**Which biaxial strain in the (0001) plane yields the wanted band gap for TiSiC2 (P3m1)**

The band gap of TiSiC2 (P3m1) should come to 1.06 eV, within 0.01 eV. The biaxial strain in the (0001) plane that achieves this is sought with PW91 in Quantum ESPRESSO 7.5. The crystal structures were relaxed beforehand with LDA. Runs are possible only at -1, 0, +1 and +2 %.

A first calculation at +1 % returns 1.14 eV. The value exceeds the target. To find the direction, a second run is made at +2 %. Result: 1.19 eV. Drawing a straight line through the last two results puts the target at about -0.6 %. The run at -1 %, the nearest setting, gives 1.07 eV. Close enough to 1.06 eV. The search stops after three runs.